Using r2SCAN in the unnamed plane-wave code, we calculate the minimum direct gap of 11 crystals of space group Fm-3m one by one until one reaches 2.02 eV within 0.10 eV. Earlier calculations give the shortest interatomic distance of each candidate, as the table lists.

| candidate | shortest distance (Å) |
|---|---|
| Cs2AgBiBr6 | 2.81 |
| Mg2OsH6 | 1.68 |
| Rb3AsF6 | 2.05 |
| Mg2Si | 2.74 |
| Ca2Si | 3.10 |
| Mg2Sn | 2.93 |
| Cs2AgBiF6 | 2.26 |
| K2PtH6 | 1.64 |
| Cs3Bi | 4.06 |
| Ba2TaBiO6 | 1.99 |
| Rb2KAsF6 | 2.05 |

Among crystals of space group Fm-3m, a larger shortest interatomic distance mostly goes with a smaller minimum direct gap, according to earlier results. The search uses this to pick the next candidate.

Our first calculation, on Rb3AsF6, returns 4.80 eV. The result exceeds the target. We therefore pick Ca2Si, whose shortest interatomic distance is larger at 3.10 Å, and obtain 0.79 eV. A linear estimate from the last two results suggests a shortest interatomic distance of about 2.78 Å. Among those left, Cs2AgBiBr6 is nearest, at 2.81 Å. Its result is 2.70 eV. A linear estimate from the last two results suggests a shortest interatomic distance of about 2.91 Å. Among those left, Mg2Sn is closest with 2.93 Å. Its result is 2.01 eV. With this result the search finds its crystal and stops after four runs.